The target is a maximum zone-centre phonon frequency without LO shift of 778.49 cm⁻¹ for HfTi3O8 (Cmmm), within 2.00 cm⁻¹. The setting to vary is the biaxial strain in the (001) plane. Each run uses PBEsol in VASP. Runs are possible only at -1, -0.5, 0, +0.5 and +1 %.

Start at 0 %. The result is 798.51 cm⁻¹.

The value is above the target. The direction is not yet known. A second run at +1 % gives 779.69 cm⁻¹.

The result is close enough to 778.49 cm⁻¹. The search ends after two runs.